This entry searches 11 crystals of four elements for one with a band gap of 0.48 eV, allowing 0.10 eV. I calculate candidates in turn with r2SCAN+D3(BJ), using GPAW 26.7.0. These calculations start from structures relaxed earlier with PBE.

Here is the mean atomic mass of each candidate, known beforehand.

```
candidate      structure  mean atomic mass (u)
GaInAsP             P3m1                    73
Al2Ga3InN6            Cm                    38
La2Al4Cu3Ag3        Amm2                    75
ZnGaInTe4            I-4                   109
AlGaAsP       I2_12_12_1                    51
AlGaSbN              R3m                    58
BaGaAgF6            P312                    48
CdGeSbN             P3m1                    80
GaBSbAs              R3m                    69
KNaTe2H2              Pm                    53
Al5Sb2As2P          Imm2                    56
```

Earlier results for crystals of four elements show that those with a higher mean atomic mass mostly have a smaller band gap. This guides the choice of the next candidate.

Starting with GaBSbAs, the band gap is 0.92 eV.

Since the value is too high, a higher mean atomic mass is needed. La2Al4Cu3Ag3 has 75 u and gives 0.00 eV.

The last two results, on a straight line, call for a mean atomic mass near 72 u. GaInAsP comes closest with 73 u and gives 0.53 eV.

The target is met by GaInAsP, with 0.53 eV, after three runs in all.